Among 9 crystals of space group Cm, we looked for a band gap of 1.041 eV to within 0.050 eV, calculating one candidate at a time with r2SCAN in VASP 6.6.1. The crystal structures had been relaxed with LDA before these calculations. The table below gives the known mean atomic mass of each candidate.

| candidate | mean atomic mass (u) |
|---|---|
| Ge5Te4S | 90.6 |
| Na4SiGeO6 | 24.1 |
| GePbSe3 | 103.3 |
| Ga2Cd3SiO8 | 45.2 |
| AlIn4As2P3 | 72.9 |
| Al2Cd3SiO8 | 39.1 |
| ZnCd2SeS2 | 72.2 |
| In2Cd3SiO8 | 51.6 |
| MgCd2O3 | 49.5 |

The choice followed earlier results for crystals of space group Cm, in which a higher mean atomic mass was mostly accompanied by a smaller band gap. The search began with GePbSe3. Its band gap was 0.000 eV. Too low. The next candidate, AlIn4As2P3, had a lower mean atomic mass of 72.9 u and came out at 1.063 eV. The result was within the tolerance, and the search ended with this crystal.